We have 12 crystals that contain magnesium and want one with a band gap of 1.9 eV, give or take 0.1 eV. Each candidate gets its own HSE06 calculation in VASP 6.6.1. Before these calculations, r2SCAN relaxes the crystal structures. The search can draw on the mean atomic mass, known for all candidates and listed below.

| candidate | structure | mean atomic mass (u) |
|---|---|---|
| MgAg2SnSe4 | I-4 | 84.3 |
| MgSiSbAs | I2_12_12_1 | 62.3 |
| MgSnPbS3 | P3m1 | 74.4 |
| MgZnCd2O4 | Amm2 | 47.3 |
| MgZn3S4 | P3m1 | 43.6 |
| MgCd2HgTe2S2 | Cm | 96.1 |
| MgZn2SeS2 | I-4m2 | 49.7 |
| MgCd2Se2S | P3m1 | 73.2 |
| MgHgTe2 | R3m | 120.0 |
| MgCdO2 | P4/mmm | 42.2 |
| MgGeAs2 | P3m1 | 61.7 |
| MgCdSe2 | I-42d | 73.7 |

Among crystals that contain magnesium, a higher mean atomic mass mostly goes with a smaller band gap, according to earlier results. The search uses this to pick its next candidate.

We begin with MgZn3S4, which gives 3.5 eV. To bring the value down, we try MgSnPbS3, with a mean atomic mass of 74.4 u, which is higher. It returns 0.6 eV. A linear estimate from the last two results points to a mean atomic mass near 60.6 u. The closest candidate left is MgGeAs2, at 61.7 u, which yields 0.0 eV. MgGeAs2 goes the wrong way, which shows that the mean atomic mass alone does not decide the outcome. We carry on. Since the value lies below the target, we choose MgZnCd2O4 for its lower mean atomic mass, 47.3 u. Its result is 1.9 eV. That matches the target of 1.9 eV, and the search ends after four runs.